Among 11 crystals that contain tin, one with an effective hole mass of 1.71 mₑ, within 0.06 mₑ, was sought. Each candidate was calculated in turn with GLLB-SC in GPAW. Relaxation of the structures had been done with PBE, ahead of the calculations listed here.

Values of the minimum direct gap from earlier calculations are given below for all candidates.

| candidate | structure | minimum direct gap (eV) |
|---|---|---|
| ZnSnH6 | Imma | 2.202 |
| Hf3SnO8 | Cmmm | 5.380 |
| PtSn3S8 | R-3m | 2.021 |
| Ge5SnN8 | F-43m | 2.433 |
| Si14GeSn | P-42m | 0.638 |
| TiSn3TeS7 | R3m | 0.682 |
| HfSnO4 | P-42_1m | 4.740 |
| MgSn4Se2S3 | Cm | 0.841 |
| Ge2Sn2Te3Se | Cm | 0.713 |
| Cs2SnICl5 | I4mm | 3.274 |
| Si9Sn | I-4 | 1.653 |

For crystals that contain tin, a larger minimum direct gap had mostly gone with a larger effective hole mass in earlier results, and this was used to decide which candidate to try.

Ge2Sn2Te3Se came first and gave an effective hole mass of 0.26 mₑ. Too low, so the search moved to a larger minimum direct gap, choosing HfSnO4 at 4.740 eV. It gave 1.55 mₑ. Drawing a straight line through the last two results gave a minimum direct gap of about 5.239 eV. Hf3SnO8, at 5.380 eV, was closest among those left and gave 2.24 mₑ. No untried candidate was found with a minimum direct gap between 4.740 eV and 5.380 eV, the range in which the results and the search rule placed the wanted crystal. The nearest value recorded was 1.55 mₑ, for HfSnO4. The search was closed at that point.